### Which of the crystals that contain sulfur comes closest to the target band gap

The question for this part of the work was which of 11 crystals that contain sulfur reaches a band gap of 1.911 eV, within 0.100 eV. We answered it with r2SCAN0 calculations in VASP, one candidate after another.

We started from the known mean atomic mass of all candidates, given in the table below.

```
candidate             mean atomic mass (u)
InCdAsS (R3m)                         83.6
InCdSbS (R3m)                         95.3
ScInS2 (R-3m)                         56.0
KScS2 (R-3m)                          37.0
ScRhS (half-Heusler)                  60.0
InCdPS (R3m)                          72.6
Cu2S (Pn-3m)                          53.1
BeAg2SnS4 (I-42m)                     59.0
Hg2SeS (P-4m2)                       128.1
NaScS2 (R-3m)                         33.0
PbS (rock salt)                      119.6
```

Since earlier work on crystals that contain sulfur found that a higher mean atomic mass usually accompanies a smaller band gap, the candidates were chosen with this in mind.

For BeAg2SnS4, the first candidate, the band gap turned out to be 2.530 eV. That was higher than wanted, so the search continued with InCdAsS, which has a higher mean atomic mass at 83.6 u. Its result was 1.873 eV. The search therefore stopped with this crystal as the one being looked for.